# Finding a suitable longitudinal speed of sound among crystals of two elements

The question was which of 9 crystals of two elements would reach a longitudinal speed of sound of 8.09 km/s, to within 0.20 km/s. To answer it, the longitudinal speed of sound was calculated for one candidate after another with rev-vdW-DF2, using CP2K. The known mean atomic mass of the candidates is listed in the next table.

| candidate | structure | mean atomic mass (u) |
|---|---|---|
| WC | wurtzite | 98 |
| AlRu | CsCl type | 64 |
| InN | rock salt | 64 |
| BP | wurtzite | 21 |
| CaO | rock salt | 28 |
| BP | zinc blende | 21 |
| AlN | rock salt | 20 |
| Ag3Au | P4/mmm | 130 |
| GaN | rock salt | 42 |

Since earlier results for crystals of two elements mostly paired a higher mean atomic mass with a lower longitudinal speed of sound, this was used to decide which candidate to try. I started with WC, which gave 5.25 km/s. Since the result was below the target, I moved to a lower mean atomic mass and took AlRu (64 u). This gave 6.65 km/s. The last two results, joined by a straight line, pointed to a mean atomic mass of about 29 u. The next candidate was therefore CaO, with 28 u, and it gave 8.05 km/s. This matched the target of 8.09 km/s, and the search was stopped.